Biaxial strain in the (100) plane needed for a given volume per atom in BiSBr (Pnma)

At what biaxial strain in the (100) plane is the volume per atom of BiSBr (Pnma) equal to 27.08 Å³, within 0.10 Å³? PET-OMat-S+D3(BJ) calculations in UPET 0.3.1 give the answer. Runs are possible only at the following settings: -3, -1.5, 0, +1.5 and +3 %.

First run: -3 %, result 25.91 Å³. -1.5 % comes next, because stretching a crystal usually gives it more volume and the value so far is too low. It gives 26.39 Å³. A straight line through the two latest runs points to about +0.7 %. The run at 0 %, closest to it, gives 26.84 Å³. By a straight line through the last two points, the target lies at about +0.8 %. +1.5 % is the nearest setting and gives 27.33 Å³. Between 0 % and +1.5 % the result crosses 27.08 Å³, yet neither setting lands within the tolerance. No setting in between is available. The nearest result is 26.84 Å³, from 0 %. Interpolating linearly gives about +0.7 %.